## Finding the share of Ga replaced by In that gives Ga2AsN (P-4m2) a target density

The aim is to find the share of Ga replaced by In at which Ga2AsN (P-4m2) has a density of 5.968 g/cm³ to within 0.020 g/cm³, using PET-OMat-S in UPET. Calculations can only be run at the following settings: 0, 25, 50, 75 and 100 %.

At 50 % the result is 5.832 g/cm³. The value lies below the target, so a second point at 0 % was calculated to fix the direction. It gives 5.535 g/cm³. A straight line through the last two runs reaches the target at about 73 %. The nearest available setting is 75 %, which gives 5.920 g/cm³. That step went the right way but not far enough, so we moved on to 100 %, which gives 5.975 g/cm³. That falls within the tolerance, which ends the search after four runs.